### Setting the net spin moment per atom of NaMnP (P4/nmm) by adjusting the thickness of a film with (100) faces

Here the goal is a net spin moment per atom of 0.65 μB for NaMnP (P4/nmm), within 0.01 μB, and the setting to vary is thickness of a film with (100) faces. All runs use PBE in VASP. Keep in mind that calculations could only be done for 3.8, 5.6, 7.5 and 9.4 Å.

First try: 5.6 Å, which gives 0.79 μB.

To see which way to go from a value that is too high, a second run at 9.4 Å is needed. It gives 0.65 μB. Close enough: the result is within tolerance, and two runs were needed in total.